**Share of S replaced by Te required for a target lattice parameter b in Cd4SeS3 (Cm)**

The question considered is which share of S replaced by Te brings the lattice parameter b of Cd4SeS3 (Cm) to 4.3605 Å, with a tolerance of 0.0200 Å. It is answered by Stillinger-Weber calculations in LAMMPS 22 Jul 2025. The search is restricted to the computed settings, namely 0, 33.3, 66.7 and 100 %.

The first run, at 33.3 %, gives 4.2558 Å. The value is lower than required. A second run, at 0 %, is needed to see which way it changes, and it gives 4.1620 Å.

On a straight line through the last two results, the target lies at approximately 70 %. At 66.7 %, the closest available setting, the value is 4.3726 Å. With this result the target of 4.3605 Å is met within the tolerance, and the search ends.

The table below summarises the runs described above, listed in the sequence in which they were made.

| share replaced (%) | b (Å) |
|---|---|
| 33.3 | 4.2558 |
| 0 | 4.1620 |
| 66.7 | 4.3726 |